We search 12 crystals that contain antimony for an effective electron mass of 0.27 mₑ, allowing a tolerance of 0.03 mₑ. Each candidate is treated individually with VASP 6.6.1 at the PBEsol level.

The band gap of each candidate, known from earlier calculations, is listed below.

| candidate | band gap (eV) |
|---|---|
| Al2Ga2InSb5 (C2) | 0.5 |
| Ca2SbCl (P3m1) | 1.3 |
| Al5InSb2As4 (Pm) | 0.5 |
| GaSb2N3 (Cm) | 0.7 |
| NaLi2Sb (P6_3mc) | 0.8 |
| Ga5SbAs2P2 (Imm2) | 0.4 |
| GaB2Sb3 (Cc) | 0.3 |
| AlIn4SbAsP3 (P1) | 0.6 |
| Tl3SbS3 (R3m) | 1.1 |
| KSbF6 (P4_2/mcm) | 5.0 |
| Cs2NbSbO6 (Fm-3m) | 1.3 |
| Al3Sb2As (P3m1) | 0.4 |

Within crystals that contain antimony, a larger band gap has mostly been found together with a larger effective electron mass in previous results, and this observation informs which candidate is examined next. Calculation of the effective electron mass of GaSb2N3, the first candidate, gives 0.84 mₑ. With the result too high, GaB2Sb3 is selected for its smaller band gap (0.3 eV). Its calculated value is 0.28 mₑ. This identifies the crystal sought, and no further candidates need to be examined.